**Searching films that contain zirconium for a wanted density of states near the Fermi level**

To find a density of states near the Fermi level of 0.725 states/eV per atom within 0.020 states/eV per atom among 11 films that contain zirconium, we calculated the candidates one at a time with LDA in SIESTA.

The mean nearest-neighbour distance of every candidate is already known from earlier calculations:

```
candidate	crystal structure	film	mean nearest-neighbour distance (Å)
Zr2AlNi(001)	–	8 Å, Al at the surface	2.55
Zr2NiSi(001)	–	8 Å, Si at the surface	2.52
Zr2NiPt(001)	–	8 Å, Pt at the surface	2.60
ZrNi(001)	–	8 Å, Ni at the surface	2.49
Zr9Si4As2(100)	–	11 Å, As at the surface	2.65
ZrAlRh2(110)	–	8 Å, Zr at the surface	2.56
ZrIr3(111)	Cu3Au type	9.2 Å	2.70
Zr3CN2(010)	Immm	9.3 Å	2.20
Zr9Si4C2(100)	–	11 Å, C at the surface	2.40
ZrTiSi2(110)	Pmn2_1	9.7 Å	2.49
ZrNiSi2(010)	Pmn2_1	5.7 Å	2.40
```

Since earlier results for films that contain zirconium show a larger mean nearest-neighbour distance mostly going with a higher density of states near the Fermi level, the search follows that pattern when choosing candidates. Starting with Zr2NiPt(001), we get 0.913 states/eV per atom. Too high. We move to a smaller mean nearest-neighbour distance and try ZrNi(001) (2.49 Å), which gives 0.956 states/eV per atom. That went the wrong way: ZrNi(001) is further from the target, which shows that the mean nearest-neighbour distance doesn't decide everything. We carry on. Since that is too high, we pick Zr9Si4C2(100), whose mean nearest-neighbour distance is smaller at 2.40 Å. Its result is 0.731 states/eV per atom. So this is the crystal we were looking for.